### Finding a crystal with a set density among crystals that contain mercury

To find which of 14 crystals that contain mercury reaches a density of 6.35 g/cm³ within 0.09 g/cm³, we ran AM05 calculations in SIESTA, one candidate at a time.

Each candidate's mean atomic mass was available before the search:

| candidate | structure | mean atomic mass (u) |
|---|---|---|
| Mg3Hg3Se5S | Cm | 91.80 |
| HgPd | P4/mmm | 153.50 |
| ZnHg3TeSe2S | Pm | 123.09 |
| MgHg2Te3 | P3m1 | 134.71 |
| Hg2TeSe | R3m | 151.94 |
| HgZnTe2 | P6_3mc | 130.29 |
| Al2In2CdHgO8 | Pm | 51.76 |
| Cd3Hg3TeSe2S3 | P31m | 110.06 |
| Hg3Pb3TeSe2S3 | P31m | 133.76 |
| NaAgHgTe2 | P-4m2 | 117.33 |
| MgCd4HgSe6 | Cm | 95.70 |
| MgZn4HgO6 | Cm | 48.53 |
| Ti2HgN2 | P4mm | 64.87 |
| HgPbS2 | P-4m2 | 117.98 |

The choice followed earlier results for crystals that contain mercury, in which a higher mean atomic mass was mostly accompanied by a higher density.

For HgPd, the first candidate, the result was 15.17 g/cm³.

The value was above the target. We moved to a lower mean atomic mass and took MgZn4HgO6 (48.53 u), which gave 6.30 g/cm³.

This was the crystal we were looking for, so the search ended after two runs.